Search among 9 crystals of two elements for a density of 3.3 g/cm³, within 0.2 g/cm³. Method: PBEsol0 in VASP 6.6.1, one candidate per run.

Known mean atomic mass for all candidates:

| candidate | mean atomic mass (u) |
|---|---|
| Ag2O (antifluorite) | 77.2 |
| CdS (zinc blende) | 72.2 |
| PbF2 (fluorite) | 81.7 |
| ZnO (rock salt) | 40.7 |
| Li2O (antifluorite) | 10.0 |
| MgS (zinc blende) | 28.2 |
| BAs (zinc blende) | 42.9 |
| BN (zinc blende) | 12.4 |
| MgO (rock salt) | 20.2 |

The choice relies on earlier results for crystals of two elements: where the mean atomic mass is higher, the density is mostly higher.

PbF2 is calculated first: 8.0 g/cm³. Above target. MgS, whose mean atomic mass is lower at 28.2 u, gives 2.1 g/cm³. From a straight line through the last two points, the target corresponds to a mean atomic mass of about 39.1 u. ZnO, at 40.7 u, comes nearest among those left and yields 7.1 g/cm³. In total, three runs were made. The wanted mean atomic mass was expected between 28.2 u and 40.7 u, judging by the results and the rule that directed the search. The untried candidates all lie outside this range. The closest result belongs to MgS: 2.1 g/cm³.